The task is to find, among 10 crystals of space group Imm2 that contain nitrogen, one with a maximum zone-centre phonon frequency without LO shift of 582.03 cm⁻¹ within 20.00 cm⁻¹. Candidates are calculated one after another using PET-OMat-S in UPET 0.3.1.

From previous calculations we already know the mean nearest-neighbour distance of each candidate. These values are collected in the following table.

```
candidate   mean nearest-neighbour distance (Å)
HfTiNbN3                                   2.18
B7As2P3N2                                  1.87
In7As2P3N2                                 2.45
Si2Ge3SnN8                                 1.93
HfWN2                                      2.22
Ga7As2P3N2                                 2.26
ZrHfNbN3                                   2.23
Ga3SbPN                                    2.27
Al7As2P3N2                                 2.23
Nb3CrN4                                    2.17
```

Previous work on crystals of space group Imm2 that contain nitrogen shows that a larger mean nearest-neighbour distance mostly comes with a lower maximum zone-centre phonon frequency without LO shift, which gives us a sensible order in which to try the candidates.

Our first candidate, Ga3SbPN, gives 416.08 cm⁻¹. To bring the value up, we pick a crystal with a smaller mean nearest-neighbour distance: Nb3CrN4, at 2.17 Å. This gives 672.55 cm⁻¹. A linear estimate from the last two results suggests a mean nearest-neighbour distance of about 2.21 Å. Among those left, HfWN2 is nearest, with 2.22 Å. Its result is 550.91 cm⁻¹. This is too low, so the next candidate should have a smaller mean nearest-neighbour distance: HfTiNbN3, with 2.18 Å. It gives 589.10 cm⁻¹. This crystal meets the requirement, so no further candidates need to be checked.